### Finding the biaxial strain in the (001) plane that gives Rh (fcc) a chosen c-axis product of resistivity and mean free path

At which biaxial strain in the (001) plane does the c-axis product of resistivity and mean free path of Rh (fcc) reach 3.262 ×10⁻¹⁶ Ω m², within 0.010 ×10⁻¹⁶ Ω m²? Calculations with PBEsol in the unnamed plane-wave code answer this. Calculations are available only at the following settings: -1.6, -0.8, +0.8 and +1.6 %.

The first run, at -0.8 %, gives 3.146 ×10⁻¹⁶ Ω m².

The result is too low, but one run says nothing about the direction. A second run at -1.6 % gives 3.063 ×10⁻¹⁶ Ω m².

From a straight line through the two most recent results, the target lies at about +0.32 %. So the next run is at +0.8 %, the nearest available setting. It gives 3.264 ×10⁻¹⁶ Ω m².

That is close enough to 3.262 ×10⁻¹⁶ Ω m², and the search stops after three runs.